At which pressure does the density of Co4Si3Ge (R3) reach 7.781 g/cm³, within 0.030 g/cm³? Calculations with r2SCAN in VASP answer this. Runs are possible only at 0, 3, 6 and 12 GPa.

With 0 GPa as the starting point, the value is 7.486 g/cm³.

Next is 6 GPa, chosen because pressure raises the density and the value so far is too low. It gives 7.672 g/cm³.

By a linear estimate, the target lies at about 9.5 GPa. Running at the nearest setting, 12 GPa, yields 7.843 g/cm³.

Closest to the target of 7.781 g/cm³ is 12 GPa, at 7.843 g/cm³, but it still lies outside the tolerance, as does the other neighbouring setting. The two settings, 6 GPa and 12 GPa, bracket the target. A straight line between their results meets it at about 9.8 GPa.